Task: find the strain along [001] under uniaxial stress at which WMo3Se4S4 (Cm) has a density of 6.547 g/cm³, give or take 0.008 g/cm³. Each run uses MACE-MPA-0+D3(BJ) in MACE. We can only run the calculations at 0, +1.5, +3 and +4.5 %.

A first calculation at 0 % gives 6.659 g/cm³. The result so far is too high. Physics gives a guide here: stretching a crystal usually lowers its density. Following it, we choose +3 % and obtain 6.545 g/cm³. The result falls within the tolerance. No further runs are needed.